The aim here is to find the biaxial strain in the (0001) plane at which NbN (NiAs type) has a basal-plane product of resistivity and mean free path of 22.4 ×10⁻¹⁶ Ω m², within 0.3 ×10⁻¹⁶ Ω m², using PBEsol calculations in the unnamed plane-wave code. The workflow supports runs at the following settings only: -2.4, -1.2, 0, +1.2 and +2.4 %.

We start at 0 %, which gives 24.0 ×10⁻¹⁶ Ω m². This is too high, and one run does not show which way to go, so a second run is made at -2.4 %. It gives 26.8 ×10⁻¹⁶ Ω m².

A straight line through the last two runs reaches the target at about +1.4 %. The nearest available setting is +1.2 %, which gives 22.6 ×10⁻¹⁶ Ω m². As this falls within the tolerance, the search is complete after three runs.